In this exercise, the shear strain between [001] and [110] is varied until the product of resistivity and mean free path of WSi2 (I4/mmm) equals 52.16 ×10⁻¹⁶ Ω m² within 0.02 ×10⁻¹⁶ Ω m². The values are calculated with r2SCAN using the unnamed code. Only the settings 0, +0.75, +1.5 and +2.25 % may be used for runs. Intermediate values are not accessible.

At +0.75 %, the initial run gives 52.06 ×10⁻¹⁶ Ω m². This value is too low. One run alone cannot show which way to go, so we next calculate at +1.5 %, with the result 52.15 ×10⁻¹⁶ Ω m². This lies within the tolerance of the target, and the search ends here after two runs.